The task is to find which of 17 films with (10-10) faces has an electron affinity of 3.25 eV, within 0.10 eV. The electron affinity is computed with HSE06@PBE in GPAW 26.7.0, one candidate at a time. Keep in mind that the geometries come from an earlier relaxation with PBEsol.

From earlier calculations, the band gap of each candidate is already known:

| candidate | crystal structure | film | band gap (eV) |
|---|---|---|---|
| Li2HfF6(10-10) | P-31m | 8.6 Å | 9.687 |
| Ga3As2N(10-10) | – | 10 Å, N at the surface | 0.484 |
| BaCl2(10-10) | P-62m | 20.8 Å | 5.932 |
| Al2InN3(10-10) | – | 8 Å, In at the surface | 1.567 |
| MgTe(10-10) | wurtzite | 4.0 Å | 3.631 |
| BaP2C(10-10) | R-3m | 6.0 Å | 0.450 |
| K2GeF6(10-10) | P-3m1 | 14.6 Å | 8.315 |
| MgZn5O6(10-10) | P31m | 14.6 Å | 3.152 |
| CdTe(10-10) | P3_121 | 5.2 Å | 1.326 |
| AlN(10-10) | wurtzite | 13.5 Å | 3.969 |
| Al6SbAs5(10-10) | P31m | 12.2 Å | 1.984 |
| ZnS(10-10) | wurtzite | 16.4 Å | 3.479 |
| LiAgCl2(10-10) | R-3m | 4.3 Å | 2.966 |
| InP(10-10) | wurtzite | 7.2 Å | 1.833 |
| Mg4CdO5(10-10) | – | 14 Å, Cd at the surface | 2.887 |
| AlGa3In2N6(10-10) | P31m | 9.9 Å | 2.366 |
| CdS(10-10) | wurtzite | 7.1 Å | 2.520 |

Earlier results for films with (10-10) faces show that those with a larger band gap mostly have a smaller electron affinity. We use this to guide the choice of the next candidate.

First up is InP(10-10), with a calculated electron affinity of 3.73 eV.

That is above the target, so the next candidate should have a larger band gap: Mg4CdO5(10-10), whose band gap is 2.887 eV. It gives 3.75 eV.

Mg4CdO5(10-10) did not follow the rule of thumb and moved the result away from the target. We continue, keeping in mind that band gap is not the whole story. To bring the value down toward the target, we try a larger band gap. AlN(10-10), at 3.969 eV, gives 2.62 eV.

According to a straight line through the two most recent results, the target corresponds to a band gap of about 3.366 eV. The candidate closest to this value is ZnS(10-10), with 3.479 eV, and it produces 3.31 eV.

This is close enough to the target, and the search among the candidates ends here after four runs.